At which pressure does the change in volume per atom of Ba2ZrTiO6 (P4/mmm) reach −6.1 %, within 0.3 %? Calculations with PET-OMAD-S in UPET 0.3.1 are used to find out. Only the settings 4, 8, 12 and 16 GPa can be computed.

Run one is made at 8 GPa and gives −4.4 %. This is too high, and one run does not show which direction to take. A second run at 4 GPa gives −2.3 %.

A straight line through the last two runs reaches the target at about 11.2 GPa. The nearest available setting is 12 GPa, which gives −6.2 %. This is within the tolerance, and the search ends.

The table gives every run in order of execution.

```
pressure (GPa)  change in volume (%)
8                               −4.4
4                               −2.3
12                              −6.2
```